# Tuning the band gap of NaCoO2 (R-3m) by strain along [1-100] under uniaxial stress

To find the strain along [1-100] under uniaxial stress that gives NaCoO2 (R-3m) a band gap of 0.650 eV (within 0.007 eV), we ran a series of PBEsol calculations in Quantum ESPRESSO. Only the settings 0, +0.8, +1.6 and +2.4 % can be used here, so any value in between has to be judged from these runs.

Starting at 0 %, we obtain 0.732 eV. Starting from an extreme setting, the first result was too high. Settings on that side are exhausted by definition, so we move inward to +0.8 %. The result there is 0.701 eV.

A straight line through the last two runs reaches the target at about +2.12 %. The nearest available setting is +2.4 %, which gives 0.637 eV. The target lies between the results at +0.8 % and +2.4 %, so the next run is at +1.6 %, between the two. It gives 0.670 eV. No setting meets the tolerance. The target of 0.650 eV lies between the results for +1.6 % and +2.4 %, which are neighbours among the available settings, but neither is close enough. The closest is +2.4 %, at 0.637 eV. A straight line between the two results reaches the target at about +2.08 %.

The following table gives each run in turn, in the same order as they were made.

```
strain (%)  band gap (eV)
0                   0.732
0.8                 0.701
2.4                 0.637
1.6                 0.670
```